For GaAl3N4 (P-4m2), the biaxial strain in the (110) plane is adjusted until the mean nearest-neighbour distance comes to 1.8826 Å, within 0.0010 Å. The mean nearest-neighbour distance is calculated with PBEsol in VASP 6.6.1. Runs are available only at -3.6, -2.4, -1.2 and 0 %.

The search starts at -3.6 %. The result is 1.8800 Å. The last result was too low. The next setting was chosen on the side indicated by a known effect. That effect is that stretching a crystal usually moves its atoms apart. With -1.2 %, the value is 1.8943 Å. The runs at -3.6 % and -1.2 % lie on either side of the target. The next setting, -2.4 %, lies between them. The result is 1.8872 Å. No setting meets the target of 1.8826 Å. The two neighbouring settings -3.6 % and -2.4 % give results on either side of it. Both miss the tolerance. The best available setting is -3.6 %, which gives 1.8800 Å. Linear interpolation puts the target near -3.2 %.

The following table gives every run from the text above. The rows follow the order of the runs.

| strain (%) | mean nearest-neighbour distance (Å) |
|---|---|
| -3.6 | 1.8800 |
| -1.2 | 1.8943 |
| -2.4 | 1.8872 |